The pressure is varied for SrSnO3 (cubic perovskite). The aim is a mean nearest-neighbour distance of 2.1883 Å, with a tolerance of 0.0020 Å. VASP computes each run with PBEsol. We can run the calculation at 0, 2.5, 5 and 10 GPa, and at no other setting.

The search begins at 0 GPa. This gives 2.2003 Å. The value so far is too high. We know that pressure usually brings the atoms closer together. The next setting is therefore 5 GPa. It gives 2.1786 Å. The linear estimate from the last two runs is about 2.8 GPa. We run the nearest setting, 2.5 GPa. The result is 2.1891 Å. This is close enough. The search is complete after three runs.